We set out to find which strain along [010] under uniaxial stress gives Mn2Fe2Ni3Pd (Pmmm) a transverse strain of 0.232 %, within 0.040 %, by calculating with MACE-MPA-0 in MACE 0.3.16. The calculations can only be run at a fixed set of settings, however: -1.5, -0.75, +0.75 and +1.5 %.

The first run, at +1.5 %, gives −0.419 %. At this point the value is too low. It is well established that a crystal that is stretched in one direction usually shrinks across it, so −0.75 % is the sensible next step. It gives 0.228 %. That is within the tolerance, so the search stops here.